Biaxial strain in its plane as a control on the electron affinity of GaTe (single layer)

The task was to find the biaxial strain in its plane that brought the electron affinity of GaTe (single layer) to 3.51 eV, within 0.01 eV. Calculations were done with LDA in SIESTA. Structural relaxation had been done separately, with PBEsol. The available runs covered -1, -0.5, 0, +0.5 and +1 % and no other settings.

The first run, at 0 %, gave 3.58 eV.
As the value was too high and the direction unclear, we made a second run at −0.5 %. The result was 3.55 eV.
A straight line through the last two runs reached the target at about −1.17 %. The nearest available setting was −1 %, which gave 3.51 eV.
That result lay close enough to the target of 3.51 eV, so no further runs were made.